The question is at which biaxial strain in the (10-10) plane the in-plane stress of Ni3Sn2S2 (R-3m) reaches 1.3 GPa, within 0.1 GPa. I answered it with PET-OMat-S calculations in UPET. Only -1, -0.5, +0.5 and +1 % are available as settings for the runs, so intermediate values can't be checked directly.

Starting at -1 %, the result is -1.3 GPa. The value so far is too low. Since more stretching needs more tensile stress, the next setting to try is -0.5 %, which gave -0.6 GPa.

Drawing a straight line through the last two results puts the target at roughly +0.86 %. The closest available setting, +1 %, gives 1.2 GPa. Good enough, as it's inside the tolerance, and the search ends there.